The task is to find, among 16 crystals of space group P4mm, one whose formation energy is -2.692 eV/atom within 0.100 eV/atom. Candidates are calculated one by one with PBEsol, using GPAW.

Each candidate has a mean nearest-neighbour distance known from earlier calculations. These values appear in the following table.

```
candidate     mean nearest-neighbour distance (Å)
ZrTiGe2O6                                  1.9462
AlFeCoNi                                   2.4394
GeSnTeS                                    2.6733
WSeO6                                      1.7179
IrWMoO9                                    1.8823
MnFe2Ni5Pt2                                2.5059
CoPdPtSi3                                  2.5208
Au3Se2                                     2.6568
CuPb2H4Cl2O4                               1.5026
SrTi2GeO6                                  1.9421
Hf5Nb3C8                                   2.2444
CsRbAgSbI6                                 3.1329
VWSi3Ge                                    2.5485
Mn3CoNiPt                                  2.5113
HfTi2Pb3O9                                 2.0458
Sr2TiPbO6                                  2.0942
```

Among crystals of space group P4mm, a larger mean nearest-neighbour distance has mostly gone together with a higher formation energy in earlier results, and the search makes use of this.

For HfTi2Pb3O9, the first candidate, the calculation gives -2.415 eV/atom. This is too high, so a crystal with a smaller mean nearest-neighbour distance comes next: SrTi2GeO6, with 1.9421 Å. It gives -2.737 eV/atom. Here the target of -2.692 eV/atom is met, and the crystal in question has been found after two runs.